**Tuning the density of states near the Fermi level of Mn3Ga (Fm-3m) by strain along [110] under uniaxial stress**

I searched for the strain along [110] under uniaxial stress that gave Mn3Ga (Fm-3m) a density of states near the Fermi level of 0.78 states/eV per atom within 0.01 states/eV per atom, calculating each setting with PBE in VASP 6.6.1. The geometries came from an earlier relaxation with PBEsol. Only the settings 0, +1.5, +3 and +4.5 % were available for runs, so I could not check anything in between.

The starting point was +3 %, and the run there gave 0.83 states/eV per atom. This was too high. With only one result I could not tell which way to move, so the second run was at +4.5 %, giving 0.78 states/eV per atom. That matched the target of 0.78 states/eV per atom within the tolerance, so I stopped.